The task was to find the biaxial strain in the (001) plane that brought the density of ScIn3N4 (Cm) to 5.91 g/cm³, within 0.01 g/cm³. Calculations were done with PET-OMat-S+D3(BJ) in UPET 0.3.1. Runs were possible only at 0, +0.8, +1.6 and +2.4 %.

A first run at +0.8 % gave 5.96 g/cm³.

The value was too high. Since stretching a crystal usually lowers its density, the next run used +1.6 %, which gave 5.92 g/cm³. This met the target of 5.91 g/cm³ within the tolerance after two runs in total.